A search among crystals of three elements for a specified minimum optical phonon frequency

Which of 10 crystals of three elements has a minimum optical phonon frequency of 68.4 cm⁻¹, within 6.0 cm⁻¹? The minimum optical phonon frequency is calculated for one candidate at a time with LDA in SIESTA 5.4.2.

Earlier calculations provide the volume per atom for every candidate, as given in the following table.

| candidate | volume per atom (Å³) |
|---|---|
| Al4CoPt (P4/mmm) | 15.67 |
| MgSiN2 (R3m) | 10.66 |
| MgGa2Se4 (R-3m) | 23.54 |
| TaV3C4 (P-6m2) | 10.90 |
| Fe2CoPd (P4/mmm) | 11.61 |
| VWN2 (P-3m1) | 9.07 |
| CdSn2As2 (R-3m) | 23.66 |
| GaInPt (half-Heusler) | 19.21 |
| AlBP2 (R3m) | 15.65 |
| MnAlRu2 (Heusler) | 12.61 |

In earlier results for crystals of three elements, the volume per atom and the minimum optical phonon frequency mostly move in opposite directions, so that a larger volume per atom tends to accompany a lower minimum optical phonon frequency. This informs the choice of candidate.

Calculation begins with TaV3C4, which gives 157.1 cm⁻¹. The value lies above the target. Moving to a larger volume per atom, the next choice is Al4CoPt (volume per atom: 15.67 Å³), with the result 104.9 cm⁻¹. On a linear estimate from the last two results, a volume per atom of roughly 19.01 Å³ is required. The nearest remaining candidate is GaInPt, at 19.21 Å³, which yields 143.9 cm⁻¹. Against expectation, GaInPt gives a value further from the target. Volume per atom evidently does not decide the outcome alone, and the search proceeds. Since the value exceeds the target, the next candidate has a larger volume per atom. This is CdSn2As2 (23.66 Å³), which yields 70.0 cm⁻¹. Since the value is sufficiently close to the target of 68.4 cm⁻¹, this is the crystal that was being looked for. The search required four runs.